### Finding the biaxial strain in the (001) plane that gives Ni2Cu3Ag (Pm) the mean nearest-neighbour distance we want

Our goal here is a mean nearest-neighbour distance of 2.4872 Å for Ni2Cu3Ag (Pm), within 0.0008 Å. We vary the biaxial strain in the (001) plane and calculate each setting with PBEsol in SIESTA 5.4.2. Here the calculations cover -1.2, 0, +1.2 and +2.4 % and no other settings.

We begin with 0 %, which gives 2.4850 Å. Right now we are too low. Here the physics helps: stretching a crystal usually moves its atoms apart. That points us to +2.4 %, which gives 2.4903 Å.

We take a linear estimate through the last two runs: about +1.0 %. The nearest available setting, +1.2 %, gives 2.4889 Å. Here the search runs out of settings. 2.4872 Å sits between what 0 % and +1.2 % give, and those two are neighbours, but each falls outside the tolerance. The best we have is +1.2 % at 2.4889 Å. A straight line between their results crosses 2.4872 Å near +0.7 %.